So here's the problem: for HfTa2W2C5 (Imm2), what strain along [010] under uniaxial stress gives a density of 14.670 g/cm³, to within 0.020 g/cm³? We'll work it out with r2SCAN calculations in VASP 6.6.1. Runs exist for -1.2, 0, +1.2 and +2.4 %. Those are the only settings we can pick from.

Starting at 0 %, the result is 14.558 g/cm³. The current value is too low. It is known that stretching a crystal usually lowers its density. Following that, the next setting is −1.2 %, with a result of 14.665 g/cm³. That is within the tolerance, so the search ends here, after two runs.